## Which of the crystals that contain cadmium has the wanted Young's modulus

Which of 11 crystals that contain cadmium has a Young's modulus of 64.16 GPa, within 1.00 GPa? We calculate the Young's modulus with PET-OMAD-S in UPET, one candidate at a time. The table below lists the volume per atom of every candidate, taken from earlier calculations.

```
candidate             volume per atom (Å³)
MgCdSe2 (R3m)                       27.161
Cd3SnTe4 (I4/mmm)                   27.764
Mg2CdSbCl3 (P4/mmm)                 24.160
Mg2ZnCdTe4 (P1)                     32.177
LiCdP (half-Heusler)                18.345
Zn2CdSe2S (Cm)                      22.975
ZnCdSe2 (Cm)                        25.146
CdHg3Se2S2 (P3m1)                   26.863
ZnCdAsCl (R3m)                      25.533
ZnCdHgSe3 (Cm)                      26.242
CdPb4Te5 (I4/m)                     32.088
```

The choice follows a trend from earlier results for crystals that contain cadmium: those with a larger volume per atom mostly have a lower Young's modulus.

1. For ZnCdSe2, the first candidate, the calculated Young's modulus is 52.98 GPa.
2. Since the value is too low, we choose Zn2CdSe2S, with a smaller volume per atom of 22.975 Å³. The calculation gives 63.84 GPa.

The crystal thus fulfils the condition, and the search ends after two runs.